The question was which of 13 crystals that contain indium had a minimum optical phonon frequency of 35 cm⁻¹, within 4 cm⁻¹. The minimum optical phonon frequency was calculated with PET-OMAD-S in UPET, one candidate at a time. The table below lists the bulk modulus of the candidates, taken from earlier calculations.

| candidate | bulk modulus (GPa) |
|---|---|
| In2TeC (R-3m) | 80.21 |
| InMo3S3 (P6_3/m) | 38.90 |
| Al2In3SbAs4 (Cm) | 54.66 |
| Ga3In4Sb7 (R3m) | 44.48 |
| Al2InP2N (P3m1) | 93.16 |
| Al3InN4 (Pm) | 177.03 |
| AlIn4As5 (Cm) | 54.72 |
| ZnIn2S4 (I-4) | 35.38 |
| Al2In2SbAs2N (Pmm2) | 67.52 |
| AlInPt (half-Heusler) | 112.91 |
| Ga3In2SbAs4 (R3m) | 54.32 |
| AlIn2N3 (P-3m1) | 188.38 |
| Ga2In4Sb3As3 (Cm) | 48.94 |

Previous results had indicated that, among crystals that contain indium, a higher bulk modulus usually meant a higher minimum optical phonon frequency, and candidates were chosen with this in view.

The search began with AlIn4As5, which gave 46 cm⁻¹.

This was too high, so a crystal with a lower bulk modulus was taken next: Ga3In4Sb7, whose bulk modulus was 44.48 GPa. It gave 22 cm⁻¹.

A straight line through the two most recent results met the target at a bulk modulus of about 50.03 GPa. Since Ga2In4Sb3As3 came nearest with 48.94 GPa, it was taken next and gave 35 cm⁻¹.

This crystal was therefore the one sought, and the search ended after three runs.